# Progress report: searching crystals that contain magnesium for a chosen minimum direct gap

Among 10 crystals that contain magnesium, we want one with a minimum direct gap of 3.386 eV, accepting a deviation of up to 0.100 eV. The candidates are run one by one with r2SCAN in VASP. We did not relax the structures with the same method. They had been relaxed with PBE+D3(BJ) before these calculations.

The mean atomic mass is already known for each candidate and is listed in the table below.

```
candidate  structure  mean atomic mass (u)
Mg2H2O3        P-3m1                  14.1
MgAl2SiO6      P-3m1                  20.2
MgCdSnO3        P4mm                  50.6
MgCdCl4         C2/m                  46.4
MgGeBr6           R3                  72.0
MgZnBrN          R3m                  45.9
MgZnSn2O4       P4mm                  48.9
MgIn2Se4        R-3m                  81.4
Mg2ZrGeO6       Pmm2                  30.8
MgSn5O6         P4mm                  59.5
```

For crystals that contain magnesium, previous results suggest that the mean atomic mass and the minimum direct gap tend to move in opposite directions: a higher mean atomic mass mostly means a smaller minimum direct gap. The search makes use of this.

A first run for MgZnSn2O4 yields 1.741 eV. The target lies higher, so we went to a crystal with a lower mean atomic mass: Mg2ZrGeO6, at 30.8 u, which gives 3.419 eV. This crystal is the one we were looking for, so the search stops here.